The task is to find the share of O replaced by S at which SiGeO4 (I-4) has a volume per atom of 16.90 Å³, to within 0.30 Å³. I use MACE-MPA-0 in MACE for the runs. Only the following settings can be used for a run: 0, 25, 50, 75 and 100 %.

My first run is at 0 % and gives 16.27 Å³. Run one was made at the extreme setting and fell short of the target. With the remaining settings all on one side, 25 % came next. Its result was 17.55 Å³. No setting meets the target. Settings 0 % and 25 % are neighbours, and 16.90 Å³ falls between their results, yet both miss by more than the tolerance. I report 0 % as the closest, at 16.27 Å³, and note that linear interpolation puts the target near 12 %.